# Candidates for a target mean nearest-neighbour distance among crystals that contain tungsten

This section searches 12 crystals that contain tungsten for one with a mean nearest-neighbour distance of 1.74 Å to within 0.03 Å, calculating the mean nearest-neighbour distance of each candidate in turn with r2SCAN in VASP.

The following table gives the mean atomic mass, known beforehand, for every candidate.

```
candidate	structure	mean atomic mass (u)
NbW2Si5Sn	Cm	79.97
SrNiWPbO6	F-43m	63.33
NbAlRhW	P4mm	101.66
W2SiGeO8	I-4	49.70
Ta2NbWO8	Pmmm	63.89
WMoSiGe	Pmm2	95.13
TaWCN	R3m	97.70
KNbCdWO6	F-43m	52.42
TaW	Cmmm	182.39
WP	I4_1md	107.41
V2WMoO10	P-4	38.69
NbCrW2N4	P3m1	71.08
```

Trend for crystals that contain tungsten from earlier results: higher mean atomic mass, mostly larger mean nearest-neighbour distance. The search follows this trend.

First, W2SiGeO8 is calculated, giving 1.83 Å. The value is above the target. The next candidate, V2WMoO10, has a lower mean atomic mass (38.69 u) and gives 1.73 Å. With a deviation from 1.74 Å inside the tolerance, this crystal is the one sought.